At what share of Ca replaced by Sr does the maximum zone-centre vibration frequency of Ca (fcc) come to 172 cm⁻¹, within 3 cm⁻¹? I answered this with PBEsol calculations in VASP. In practice, runs were possible at the following settings and no others: 0, 25, 50, 75 and 100 %.

At 75 %, the first calculation gives 126 cm⁻¹.

The result is too low, and a second point is needed to know which way to go. At 25 % the value is 154 cm⁻¹.

The value moved towards the target without reaching it, so 0 % was tried next and gives 172 cm⁻¹.

This is close enough to 172 cm⁻¹ to meet the tolerance, and so the search ended.